Sought: the share of Ca replaced by Sr at which Ca2ZnN2 (I4/mmm) has a mean nearest-neighbour distance of 2.0868 Å, within 0.0030 Å. Calculated with PET-OMAD-S in UPET. No settings other than 0, 25, 50, 75 and 100 % are available for runs.

At 75 % the result is 2.0807 Å. Too low, with no direction known from one run. A second run at 50 % yields 2.0682 Å.

That step went the wrong way. Reversing to 100 % gives 2.0978 Å. Between the neighbouring settings 75 % and 100 % the result passes 2.0868 Å without either coming within the tolerance. The nearest result is 2.0807 Å, for 75 %. A straight line between the two gives the target at about 84 %.

The following table collects the runs in the sequence in which they were performed.

```
share replaced (%),mean nearest-neighbour distance (Å)
75,2.0807
50,2.0682
100,2.0978
```